### Point defects in crystals that contain nitrogen: looking for a chosen defect formation energy

We look for a crystal with a defect formation energy of 2.41 eV, give or take 0.30 eV, among 10 point defects in crystals that contain nitrogen. The defect formation energy is computed for one candidate after another, with PET-OMat-S in UPET 0.3.1. Earlier calculations give the outward shift of the neighbours of each candidate, listed below.

| candidate | crystal structure | defect | mean outward shift of neighbours (Å) |
|---|---|---|---|
| TiMoN2 | C2/m | N vacancy (next to 4 Mo and 2 Ti), cell of 31 atoms | 0.0 |
| YAl2N3 | P-3m1 | Y vacancy, cell of 23 atoms | 0.1 |
| ZrHf2CN2 | P3m1 | N vacancy (next to 6 Hf), cell of 23 atoms | 0.0 |
| Zr3Ge3N8 | R3 | Ge vacancy, cell of 27 atoms | 0.5 |
| GaIn2N3 | P3m1 | N vacancy (site 5 of 6), cell of 35 atoms | −0.1 |
| ScInN2 | R-3m | N vacancy, −2% biaxial strain in the (0001) plane, cell of 27 atoms | 0.0 |
| Y2Sc2InN5 | C2/m | Sc-on-Y antisite, cell of 30 atoms | −0.1 |
| Al6C3N2 | R-3m | N-on-Al antisite (next to 1 C and 3 N), cell of 33 atoms | 0.3 |
| HfNbCN | R3m | N-on-C antisite, cell of 28 atoms | 0.0 |
| Hf4N3 | I4/mmm | N vacancy (site 1 of 2), cell of 34 atoms | 0.0 |

Among point defects in crystals that contain nitrogen, a larger outward shift of the neighbours has mostly gone with a higher defect formation energy in earlier results. We use that to guide the choice.

The search begins with the N-on-Al antisite in Al6C3N2. Its defect formation energy is 5.02 eV. The value lies above the target, and the Y vacancy in YAl2N3, whose outward shift of the neighbours of 0.1 Å is smaller, is tried next. The result is 6.06 eV. The step to the Y vacancy in YAl2N3 went against expectations and away from the target. The outward shift of the neighbours alone does not decide the outcome, and we continue from here. Being too high, this points towards a smaller outward shift of the neighbours. The candidate the N vacancy in GaIn2N3, with an outward shift of the neighbours of −0.1 Å, gives 0.91 eV. That is too low, so a crystal with a larger outward shift of the neighbours is next: the N vacancy in TiMoN2, whose outward shift of the neighbours is 0.0 Å. It gives 2.41 eV. That matches the target of 2.41 eV, and the search ends after four runs.